# Locating the pressure at which Cu (fcc) attains a given density

The aim here is to find the pressure for which Cu (fcc) has a density of 9.67 g/cm³, within 0.04 g/cm³, using PBE calculations in VASP 6.6.1. Runs are limited to 0, 4, 8, 12 and 16 GPa, and no intermediate settings are available.

A first calculation is made at 0 GPa and gives 8.81 g/cm³. Physically, pressure raises the density. As the value so far is too low, the next run was made with 8 GPa, which yields 9.27 g/cm³. A straight line through the last two runs reaches the target at about 15.0 GPa. The nearest available setting is 16 GPa, which gives 9.65 g/cm³. The result is within the tolerance of the target value, so no further runs are needed.